A crystal with a minimum direct gap of 2.375 eV, within a tolerance of 0.100 eV, is sought among 10 crystals that contain oxygen. Calculations are performed one crystal at a time, with PBE in Quantum ESPRESSO 7.5. Values of formation energy from earlier calculations are given for all candidates in the following table.

```
candidate           formation energy (eV/atom)
HfSiO4 (P6_3mc)                         −3.036
ScIn3O6 (Cm)                            −1.939
SiAs2O5 (Cmc2_1)                        −1.655
Ca2ZrHfO6 (R3m)                         −3.198
Ca2ZrTiO6 (I4/m)                        −3.184
Li2WO4 (spinel)                         −2.234
NbCuWO6 (R3)                            −1.975
Zr3Sn2Pb5O15 (R3m)                      −2.040
NbVO5 (Cc)                              −2.443
ScAl2InO6 (R3)                          −2.667
```

Among crystals that contain oxygen, a higher formation energy has mostly been found together with a smaller minimum direct gap in earlier results, and the search is guided accordingly.

NbVO5 was calculated first and yielded 2.169 eV. Being below the target, the result points to a lower formation energy. For HfSiO4 (formation energy −3.036 eV/atom), the calculation gave 4.818 eV. A straight line through the last two results put the target at a formation energy of about −2.489 eV/atom. Of the remaining candidates, ScAl2InO6 came nearest (−2.667 eV/atom) and gave 3.494 eV. The range from −2.667 eV/atom to −2.443 eV/atom is indicated for the formation energy of the wanted crystal by the results so far and by the rule used to guide the search. No untried candidate is found in that range, so the search is closed without a result. The closest value obtained was that of NbVO5, 2.169 eV.